We have been determining, by calculation with PBE in GPAW 26.7.0, which share of Cs replaced by Rb gives CsGaS2 (C2/c) a volume per atom of 32.433 Å³ to within 0.100 Å³. Our runs are restricted to 0, 25, 50, 75 and 100 %, which means any answer must come from among these points.

At 75 %, the first calculation returned 31.194 Å³. That was lower than wanted, but one run could not show which way to go, so we probed at 100 % as well and found 30.593 Å³. Following a straight line through the previous two results, we expected to meet the target at about 23 %. The closest available setting, 25 %, gave 32.489 Å³. The result matches the target of 32.433 Å³ within the tolerance, and with three runs made the search was finished.